### Strain along [010] under uniaxial stress required for a target Fermi velocity in AlCuAgPt (Pmmm)

This memo describes a search for the strain along [010] under uniaxial stress at which AlCuAgPt (Pmmm) has a Fermi velocity of 7.87 ×10⁵ m/s, within 0.01 ×10⁵ m/s. Each run is a calculation with r2SCAN in GPAW. Runs are possible at -1.6, -0.8, 0, +0.8 and +1.6 % and at no other setting.

A first run at 0 % gives 7.80 ×10⁵ m/s.

The value is below the target. With only one run it is not yet clear which direction raises it, so the next run is at +0.8 %, which gives 7.84 ×10⁵ m/s.

The straight line through the last two points crosses the target at about +1.40 %. Running at +1.6 %, the closest available setting, gives 7.89 ×10⁵ m/s.

No available setting meets the tolerance. The target of 7.87 ×10⁵ m/s lies between the results for the neighbouring settings +0.8 % and +1.6 %, but neither result is close enough. The nearer one is +1.6 %, at 7.89 ×10⁵ m/s. A straight line between the two results reaches 7.87 ×10⁵ m/s at about +1.28 %.